We are looking for a crystal among 11 crystals that contain indium with a formation energy of −1.231 eV/atom, give or take 0.050 eV/atom. Each candidate is calculated in turn with PBEsol in VASP. From previous calculations, we already know the mean nearest-neighbour distance of every candidate. They are listed below.

```json
[
  {"candidate": "Ba2TaInO6 (P4/mmm)", "mean nearest-neighbour distance (Å)": 2.1803},
  {"candidate": "AlInB4N6 (Cm)", "mean nearest-neighbour distance (Å)": 1.6360},
  {"candidate": "TiIn2 (P4/mmm)", "mean nearest-neighbour distance (Å)": 2.8664},
  {"candidate": "NaInSe2 (I-42d)", "mean nearest-neighbour distance (Å)": 2.6601},
  {"candidate": "InAuPd2 (P4/mmm)", "mean nearest-neighbour distance (Å)": 2.8147},
  {"candidate": "LuInAg2 (Heusler)", "mean nearest-neighbour distance (Å)": 2.9406},
  {"candidate": "Ti2InTlS6 (Pmm2)", "mean nearest-neighbour distance (Å)": 2.4121},
  {"candidate": "GaIn2SbAs2 (Cm)", "mean nearest-neighbour distance (Å)": 2.5589},
  {"candidate": "AlIn3As2P2 (Fmm2)", "mean nearest-neighbour distance (Å)": 2.4692},
  {"candidate": "InAuBi (half-Heusler)", "mean nearest-neighbour distance (Å)": 2.9355},
  {"candidate": "GaInHgS4 (Aem2)", "mean nearest-neighbour distance (Å)": 2.3591}
]
```

The choice is guided by a trend seen in earlier results for crystals that contain indium: the ones with a larger mean nearest-neighbour distance mostly have a higher formation energy.

Starting with AlIn3As2P2, we get −0.268 eV/atom. Too high, so the next candidate should have a smaller mean nearest-neighbour distance. We take Ba2TaInO6 (2.1803 Å) and get −2.711 eV/atom. A linear estimate based on the last two results lands at a mean nearest-neighbour distance of about 2.3553 Å. The nearest remaining candidate, GaInHgS4 (2.3591 Å), gives −0.496 eV/atom. The search ends here. From the numbers so far and the rule guiding the search, the crystal we want needs a mean nearest-neighbour distance somewhere between 2.1803 Å and 2.3591 Å. None of the candidates still untested falls in that range, so we are stopping. The best we saw was GaInHgS4, with −0.496 eV/atom.